### Minimum direct gap of GaBO3 (R-3c) as a function of biaxial strain in the (0001) plane

The target is a minimum direct gap of 4.213 eV for GaBO3 (R-3c), within 0.050 eV. To find the biaxial strain in the (0001) plane that gives it, runs with PBE in VASP 6.6.1 were made. For this search, the permitted settings are -3, -1.5, 0, +1.5 and +3 % and no others.

With the first setting, +3 %, the value is 3.180 eV. A value that is too low, from a first run at an extreme setting, leaves settings on one side only. Next in line was +1.5 %, which gave 3.495 eV.

From a linear estimate through the last two runs, the target lies at about -1.9 %. The closest setting, -1.5 %, gives 4.007 eV. According to a straight line through the last two runs, about -2.7 % should meet the target. The run at -3 %, the closest setting, gives 4.183 eV. The target is reached at -3 %, with 4.183 eV.